**Finding the biaxial strain in the (001) plane for a set density in Te (Pm-3m)**

Here, PET-OMAD-S calculations in UPET locate the biaxial strain in the (001) plane that gives Te (Pm-3m) a density of 6.91 g/cm³ to within 0.02 g/cm³. Only the settings -3.6, -2.4, -1.2 and 0 % are available for this search.

The initial setting is 0 %, and the result is 6.81 g/cm³. The current value is too low. It is known that stretching a crystal usually lowers its density. This points the search to -2.4 %, and the run there gives 7.00 g/cm³. A straight line through the two latest results meets the target near -1.3 %. The closest available setting is -1.2 %, which gives 6.90 g/cm³. This result is close enough to 6.91 g/cm³, and the search ends after three runs.